Among 12 crystals that contain lanthanum, which one comes to a band gap of 2.676 eV, within 0.200 eV? To find out, PBE0@PBE calculations are run in GPAW, one crystal at a time. These values rest on structures relaxed earlier with PBEsol. We already have the mean atomic mass for all candidates, as listed here.

```
candidate,structure,mean atomic mass (u)
La2PbS4,I-42d,87.6
KLaAsCl,R3m,72.1
La2TaAsO8,Cm,55.1
LaTaN2O,Fmmm,72.8
LaTaO4,Pmn2_1,64.0
LaMg2Te3F,P-6m2,84.2
La8Se3N4O3,Pm,80.7
LaYNb2O8,C2,45.1
La8Se3S3N4,Pm,83.4
La2MgGeO6,P4/mmm,47.1
NaLaZr2O6,Imm2,44.0
LaYAl2O6,I-42m,37.8
```

In previous results for crystals that contain lanthanum, the band gap is mostly smaller when the mean atomic mass is higher. That trend guides which candidate to try.

We start with KLaAsCl. Its band gap comes out as 3.427 eV.

Too high, so a higher mean atomic mass is wanted next. La8Se3N4O3, with 80.7 u, gives 2.556 eV.

Since this lies within the tolerance, the search ends with this crystal.